We look for the biaxial strain in the (100) plane at which the density of YScIn2N4 (Cm) reaches 6.819 g/cm³ within 0.020 g/cm³, and answer this with LDA calculations in CP2K. Only the settings -2, -1, 0, +1 and +2 % are open to calculation.

A first calculation at 0 % gives 7.019 g/cm³. So far the result is too high, and stretching a crystal usually lowers its density. The search therefore continues with +2 % and obtains 6.826 g/cm³. This is close enough to the target of 6.819 g/cm³, which ends the search after two runs.